Screening of point defects in crystals that contain lead for a wanted substitution energy

To identify which of 13 point defects in crystals that contain lead reaches a substitution energy of 1.6 eV, within 0.1 eV, the candidates are calculated in turn with PET-OMat-S in UPET 0.3.1. For each candidate, the change in volume per atom from earlier calculations is shown in the table.

| candidate | crystal structure | defect | change in volume (%) |
|---|---|---|---|
| Pb3TeSe2 | C2/m | Na-doped, cell of 30 atoms | −1.00 |
| Sn3Pb3Se5S | P3m1 | Sb-doped, cell of 48 atoms | 0.77 |
| Ba2ZrPbO6 | Fm-3m | Sr-doped, cell of 40 atoms | −0.55 |
| PbS | rock salt | As-doped, cell of 32 atoms | 0.01 |
| Mg4PbAs2P2 | P4/mmm | Ge-doped, cell of 36 atoms | 0.04 |
| MoPb2 | P6_422 | Sn-doped, cell of 27 atoms | −0.53 |
| PbSnS2 | Pmmm | As-doped, cell of 24 atoms | 0.18 |
| PbSe | rock salt | S-doped, cell of 32 atoms | −0.61 |
| Ni3Pb2S2 | R-3m | Fe-doped, cell of 28 atoms | 0.13 |
| MgAu2Sn2Pb | R3m | In-doped, cell of 24 atoms | −1.14 |
| Sn2Pb3S5 | C2/m | Sb-doped, cell of 30 atoms | 2.23 |
| PbSe2 | I4/mcm | Sb-doped, cell of 24 atoms | 1.32 |
| PbF2 | Pnma | Au-doped, cell of 24 atoms | −0.39 |

It is known from earlier results for point defects in crystals that contain lead that the substitution energy is mostly higher when the change in volume per atom is larger. The search is directed accordingly.

Sr-doped Ba2ZrPbO6 is calculated first and yields 0.2 eV.

The result falls short of the target, and a candidate with a larger change in volume per atom is therefore chosen, namely As-doped PbSnS2 (0.18 %). It yields 1.1 eV.

From a linear estimate through the last two results, the target corresponds to a change in volume per atom of about 0.59 %. The closest remaining candidate is Sb-doped Sn3Pb3Se5S, with 0.77 %, which yields 0.7 eV.

The value obtained for Sb-doped Sn3Pb3Se5S does not follow the expected tendency and moves away from the target. The change in volume per atom alone is thus not decisive, and the search proceeds. As the value is too low, Sb-doped PbSe2 is calculated next, its change in volume per atom being larger at 1.32 %. The result is 0.8 eV.

Too low a value is obtained, so the search moves to a larger change in volume per atom. For Sb-doped Sn2Pb3S5, with 2.23 %, the result is 1.5 eV.

The target value of 1.6 eV is reached with this crystal, after five runs in total.